Which biaxial strain in the (010) plane brings the volume per atom of MoSiGe (Cmcm) to 14.94 Å³, within 0.05 Å³? Calculations with PBE, carried out in GPAW, settle this. The settings open to calculation are -2, -1, 0, +1 and +2 %.

We begin at 0 %. The result is 14.47 Å³.

At this stage the value is too low. Because stretching a crystal usually gives it more volume, the search moves to +1 %. The result is 14.70 Å³.

A linear estimate from the last two runs puts the target near +2.0 %. We run at +2 %, the closest available setting, and obtain 14.94 Å³.

The tolerance is satisfied. The search therefore ends.